Target: a lattice parameter c of 2.931 Å for SnSiO4 (Cmmm), within 0.001 Å. The setting varied is pressure, and the lattice parameter c is calculated with PBEsol using Quantum ESPRESSO 7.5. Runs are available only at 0, 2, 4 and 8 GPa.

Starting at 0 GPa yields 2.955 Å.
Current result: too high. It is known that pressure usually shortens the lattice parameters. That points to 2 GPa, which gives 2.949 Å.
The next setting comes from a straight line through the last two runs, which hits the target at roughly 8.0 GPa. Nearest available is 8 GPa, with 2.931 Å.
The result meets the target (2.931 Å) within tolerance. Search complete.